# Screening point defects in crystals that contain antimony by change in volume per atom

Which of 11 point defects in crystals that contain antimony has a change in volume per atom of -0.87 %, within 0.20 %? I calculated the change in volume per atom for one candidate at a time, using PET-OMAD-S in UPET.

The distance to the site's neighbours for each candidate, from earlier calculations:

| candidate | crystal structure | defect | mean distance to neighbours (Å) |
|---|---|---|---|
| Ga2SbP | R3m | 25% Cd | 2.72 |
| AlGaIn2Sb4 | P-42m | 12.5% Mg | 2.77 |
| Sb4Te3S3 | P1 | Hf-doped, cell of 30 atoms | 2.73 |
| Pt7Sb | Fm-3m | 25% In | 2.80 |
| Bi2Sb2Te3Se3 | C2/m | P-doped, cell of 30 atoms | 2.69 |
| AlSb | zinc blende | P-doped, cell of 32 atoms | 2.43 |
| Ga6Sb2AsP3 | Pm | Si-doped, cell of 24 atoms | 2.40 |
| Al2SbAs | R3m | P-doped, cell of 28 atoms | 2.39 |
| SrAlAg2Sb | I4mm | Ba-doped, cell of 25 atoms | 3.56 |
| CaZn2Sb2 | P-3m1 | Bi-doped, cell of 30 atoms | 3.20 |
| GaAlSb2 | P3m1 | 25% Zn | 2.60 |

For point defects in crystals that contain antimony, earlier results show a larger change in volume per atom mostly in those with a larger distance to the site's neighbours. The search follows this.

1. First candidate: Hf-doped Sb4Te3S3, giving 1.66 %.
2. Since the value is too high, the next choice is P-doped Al2SbAs, whose distance to the site's neighbours is smaller at 2.39 Å. The result is -2.74 %.
3. A straight line through the last two results puts the target at a distance to the site's neighbours of about 2.53 Å. Of those left, GaAlSb2 with 25% Zn comes nearest (2.60 Å), and it gives -0.76 %.

This crystal is the one being sought, so the search ends after three runs.